This report tracks a search among 11 point defects in crystals that contain tungsten for a change in volume per atom of −0.288 % within 0.060 %, using EAM in LAMMPS, one candidate per run.

The distance to the site's neighbours of each candidate is known from earlier calculations:

| candidate | crystal structure | defect | mean distance to neighbours (Å) |
|---|---|---|---|
| FeW3 | Fm-3m | Cu-doped, cell of 32 atoms | 2.638 |
| Ta2W2Mo | R3m | Ti-doped, cell of 35 atoms | 2.794 |
| TaWMo2 | Heusler | Ag-doped, cell of 32 atoms | 2.791 |
| WMo4 | C2/m | 6.25% Ta | 2.738 |
| W2Mo | I4/mmm | Fe-doped, cell of 27 atoms | 2.708 |
| WMo | Pmm2 | Zr-doped, cell of 32 atoms | 2.777 |
| WMo5 | P2/m | 16.7% Ta | 2.736 |
| W7Mo | P-4m2 | 7.14% Zr | 3.010 |
| Ta15W | Pm-3m | Zr-doped, cell of 32 atoms | 2.902 |
| W2Mo5 | C2/m | Ta-doped, cell of 28 atoms | 2.744 |
| W | bcc | Re-doped, cell of 32 atoms | 2.725 |

The choice is guided by earlier results for point defects in crystals that contain tungsten: there, a larger distance to the site's neighbours mostly means a larger change in volume per atom. The first calculation, for Zr-doped WMo, gives 0.749 %. The result is above the target, so the next candidate has a smaller distance to the site's neighbours. Cu-doped FeW3, at 2.638 Å, gives −0.714 %. The last two results, joined by a straight line, point to a distance to the site's neighbours near 2.678 Å. Among those left, Fe-doped W2Mo at 2.708 Å is closest, and it gives −0.808 %. Fe-doped W2Mo goes against the expected trend and lands further from the target, so more than distance to the site's neighbours matters here. The search continues. Since the value is too low, we pick Ta-doped W2Mo5, whose distance to the site's neighbours is larger at 2.744 Å. The result is 0.415 %. A linear estimate from the last two results places the target near a distance to the site's neighbours of 2.723 Å. The closest remaining candidate is Re-doped W, at 2.725 Å, which gives −0.328 %. Re-doped W meets the target with −0.328 %, after five runs.